### Screening films that contain gallium for a target electron affinity

This search looked for a crystal among 13 films that contain gallium whose electron affinity was 3.509 eV to within 0.050 eV. Each candidate was calculated separately with HSE06@PBE in GPAW. The geometries had been relaxed with a different method, r2SCAN, prior to these calculations. Values of band gap for each candidate, taken from earlier calculations, were as follows.

| candidate | crystal structure | film | band gap (eV) |
|---|---|---|---|
| Al4GaAs5(010) | Cm | 8.0 Å | 1.854 |
| Al4GaP5(100) | Imm2 | 3.9 Å | 3.044 |
| Al2GaInSb2P2(010) | Cm | 8.3 Å | 1.483 |
| GaInAg2Se4(100) | I-4 | 12.0 Å | 1.315 |
| GaAlSb2(010) | Pmc2_1 | 22.5 Å | 1.095 |
| AgGaS2(110) | I-42d | 4.1 Å | 3.640 |
| AlGaSbAs(11-20) | P3m1 | 6.3 Å | 1.018 |
| GaIn3P4(010) | Cm | 10.2 Å | 2.035 |
| Li3Al2GaO6(010) | C2/m | 12.8 Å | 5.168 |
| GaB2N3(100) | Imm2 | 5.4 Å | 3.639 |
| AlGa2As3(010) | Cmc2_1 | 3.5 Å | 2.843 |
| GaAlN2(010) | Cm | 6.3 Å | 3.570 |
| LiGaSe2(110) | I-42d | 8.3 Å | 3.358 |

Among films that contain gallium, a larger band gap had mostly gone with a smaller electron affinity in earlier results, and the choice was guided by this.

Starting with Li3Al2GaO6(010), the result was 2.123 eV.

The result was below the target, so the next candidate had a smaller band gap. This was AlGa2As3(010) (2.843 eV), which gave 3.027 eV.

A straight line through the last two results gave about 1.603 eV for the band gap at the target. The candidate left closest to this was Al2GaInSb2P2(010), at 1.483 eV, and it gave 3.498 eV.

With a result within the tolerance around the target of 3.509 eV, this crystal was taken as the match after three runs.